**Locating the strain along [110] under uniaxial stress at which W (bcc) attains a given mean nearest-neighbour distance**

Using MACE with MACE-MPA-0, we determine the strain along [110] under uniaxial stress at which the mean nearest-neighbour distance of W (bcc) comes to 2.7499 Å, allowing a tolerance of 0.0010 Å. Runs are limited to -1.5, -1, -0.5 and 0 %, and no intermediate settings are available.

The initial calculation at -0.5 % yields 2.7415 Å.

So far the value is too low. It is known that stretching a crystal usually moves its atoms apart. The search therefore moves to 0 %, which gives 2.7494 Å.

The target value is thus reached within the tolerance, and the search ends at this point.